To find a minimum direct gap of 1.5 eV, within 0.1 eV, among 11 crystals of space group R-3m that contain carbon, we calculate the minimum direct gap of single candidates in turn, with r2SCAN in the unnamed code. Below is the mean nearest-neighbour distance of each candidate, taken from earlier calculations.

<table>
<tr><th>candidate</th><th>mean nearest-neighbour distance (Å)</th></tr>
<tr><td>MgSn3C4N8</td><td>1.529</td></tr>
<tr><td>SiC</td><td>1.760</td></tr>
<tr><td>Ge2C3</td><td>1.788</td></tr>
<tr><td>Al4C3</td><td>1.962</td></tr>
<tr><td>SiC4</td><td>1.609</td></tr>
<tr><td>MgZn3C4N8</td><td>1.463</td></tr>
<tr><td>CdCN2</td><td>1.514</td></tr>
<tr><td>B4C</td><td>1.615</td></tr>
<tr><td>Ca3MgC4N8</td><td>1.511</td></tr>
<tr><td>MgCN2</td><td>1.467</td></tr>
<tr><td>Ga4C3</td><td>2.008</td></tr>
</table>

Among crystals of space group R-3m that contain carbon, a larger mean nearest-neighbour distance has mostly gone together with a smaller minimum direct gap in earlier results, and this guides our choice.

First we calculate CdCN2 and find 2.8 eV. The result is above the target. We therefore try SiC, with a larger mean nearest-neighbour distance of 1.760 Å, and obtain 2.1 eV. A linear estimate from the last two results points to a mean nearest-neighbour distance of about 1.971 Å. Of those left, Al4C3 is nearest at 1.962 Å. It gives 2.4 eV. The result for Al4C3 moved away from the target, against the rule of thumb, so the mean nearest-neighbour distance is not all that counts. We continue the search. Since we are above the target, we choose a crystal with a larger mean nearest-neighbour distance. Ga4C3, at 2.008 Å, gives 1.5 eV. This crystal meets the requirement, which completes the search.